The question is which of 8 crystals that contain oxygen has a minimum direct gap of 5.4 eV, within 0.2 eV. The minimum direct gap is calculated for one candidate at a time with PBE+D3(BJ) in VASP. For the structures themselves, a relaxation with PBE was done first, and these calculations start from it.

The mean atomic mass is already known for every candidate, as listed below.

| candidate | structure | mean atomic mass (u) |
|---|---|---|
| AlSbO4 | P3_221 | 35.46 |
| Zn3Sn2O5 | Imm2 | 51.36 |
| AlPO4 | P3_221 | 20.33 |
| Na2HgO2 | I4/mmm | 55.71 |
| AlAsO4 | P3_221 | 27.65 |
| AlBiO4 | P3_221 | 49.99 |
| SiCO4 | C222_1 | 17.35 |
| AlNO4 | P3_221 | 17.50 |

Earlier results for crystals that contain oxygen suggest that a higher mean atomic mass usually goes with a smaller minimum direct gap, and we use that to guide the choice.

I started with Zn3Sn2O5, whose minimum direct gap comes out as 1.0 eV. The value is below the target. A crystal with a lower mean atomic mass is needed, so I took AlNO4 (mean atomic mass of 17.50 u), and it gives 5.4 eV. With this result the crystal counts as a match for 5.4 eV, and no further candidates need to be checked.